Finding the pressure that gives NbO2 (rutile) a target lattice parameter a

We run VASP with PBEsol at several values of the pressure until the lattice parameter a of NbO2 (rutile) lies within 0.0030 Å of 4.8842 Å. We restrict the calculations to the settings 0, 3, 6, 9 and 12 GPa, since the setup admits no others.

We begin with a run at 0 GPa. It gives 4.9185 Å. So far the value is too high. We know that pressure usually shortens the lattice parameters. The next run therefore uses 6 GPa and returns 4.8849 Å. We accept 6 GPa, which gives 4.8849 Å and thus meets the target after two runs.